**Adjusting strain along [010] under uniaxial stress in Si2GeN4 (Pm) until the band gap matches the target**

I am searching for the strain along [010] under uniaxial stress that brings the band gap of Si2GeN4 (Pm) to 3.671 eV, within 0.020 eV. Each run is an LDA calculation in GPAW. My runs have to be done at one of -2, -1, 0, +1 and +2 %.

First setting tried: 0 %. Result: 3.780 eV. Above target. One run is not enough to choose a direction, so next is -1 %, giving 3.870 eV. A straight line through the last two runs reaches the target at about +1.2 %. The nearest setting available is +1 %, which gives 3.675 eV. That matches 3.671 eV within tolerance. Done.